Finding a suitable ionisation energy among films that contain gallium

Using PBE in VASP, we calculate the ionisation energy of 14 films that contain gallium one at a time until one reaches 5.218 eV, within 0.070 eV. Structural relaxation had been carried out beforehand with PBEsol, and these structures were used without change. Earlier calculations provide the band gap for all of the candidates, summarised in the table that follows.

| candidate | crystal structure | film | band gap (eV) |
|---|---|---|---|
| GaCuSeS(010) | Cc | 7.7 Å | 1.25 |
| Al2Ga3P4N(11-20) | R3m | 5.6 Å | 0.57 |
| GaAlN2(010) | Pmc2_1 | 10.9 Å | 2.28 |
| AlGaInSb3(100) | Imm2 | 11.1 Å | 0.49 |
| GaInO3(100) | C2/m | 19.0 Å | 1.81 |
| Al2GaP3(11-20) | P3m1 | 3.9 Å | 2.09 |
| AlGa2Sb2As(010) | Imm2 | 8.5 Å | 0.65 |
| LiGaO2(11-20) | R-3m | 5.8 Å | 2.56 |
| AlGa2AsP2(010) | Cm | 7.8 Å | 1.17 |
| GaIn2Sb2As(100) | Imm2 | 8.8 Å | 0.78 |
| GaAs(10-10) | wurtzite | 13.9 Å | 0.83 |
| AgGaS2(110) | I-42d | 4.0 Å | 2.50 |
| ScGaN2(11-20) | R3m | 9.9 Å | 1.67 |
| GaInAs2(11-20) | R3m | 10.4 Å | 0.79 |

Within films that contain gallium, earlier results link a larger band gap to a higher ionisation energy in most cases, which offers a guide for the search.

The search starts with AlGa2Sb2As(010), whose ionisation energy is found to be 4.645 eV.

This is too low, so a crystal with a larger band gap is chosen next: GaCuSeS(010), with a band gap of 1.25 eV. It gives 5.229 eV.

That crystal meets the target within the tolerance, so the search concludes here, having taken two runs.